**Screening crystals that contain selenium by effective hole mass**

We want to find, among 12 crystals that contain selenium, one with an effective hole mass of 0.529 mₑ give or take 0.010 mₑ. Each candidate is calculated in turn using the unnamed plane-wave code with r2SCAN. From earlier calculations, the minimum direct gap of every candidate is already known:

```
candidate            minimum direct gap (eV)
Zn3HgSe4 (Cm)                            1.0
Ga3CuAs2Se2 (P-4m2)                      0.3
ZnBe3SeS3 (R3m)                          3.3
LaInSe3 (Pnma)                           1.3
ZnCd4Te3Se2 (R3m)                        0.7
ZnCd3HgSe5 (Cm)                          0.7
GeSe2 (I-42d)                            2.2
Mg2PbSe2S (P-3m1)                        2.2
Mg4BeSe5 (I-4)                           3.5
LiAlCo4Se8 (F-43m)                       1.0
BaSe (rock salt)                         2.6
Mg6TeSe5 (P3m1)                          2.3
```

The search draws on a trend seen in earlier results for crystals that contain selenium: a larger minimum direct gap mostly comes with a larger effective hole mass.

For Ga3CuAs2Se2, the first candidate, we get 0.134 mₑ.

Since we fell short, the next choice is BaSe, with a larger minimum direct gap of 2.6 eV. Its result is 0.528 mₑ.

This crystal meets the target within the tolerance. The search took two runs in total.